Aim: find the pressure at which ZrHfSi2O8 (I-4m2) has a change in volume per atom of -3.273 %, within 0.400 %. Method: PBEsol, run in VASP. The available settings are 5, 10, 15 and 20 GPa, and no others.

Starting at 15 GPa, the value comes out at -5.613 %. That is too low, and one run does not show which way to go. A second run at 20 GPa gives -7.148 %.

This went the wrong way, so 5 GPa is tried instead. It gives -2.084 %. On a linear estimate the target lies at about 8.5 GPa. The nearest setting that can be used is 10 GPa. It gives -3.932 %. The search ends without a match. 5 GPa and 10 GPa are neighbours among the available settings, and their results bracket -3.273 %, yet both fall outside the tolerance. The closer one is 10 GPa, with -3.932 %. Linear interpolation puts the target at about 8.2 GPa.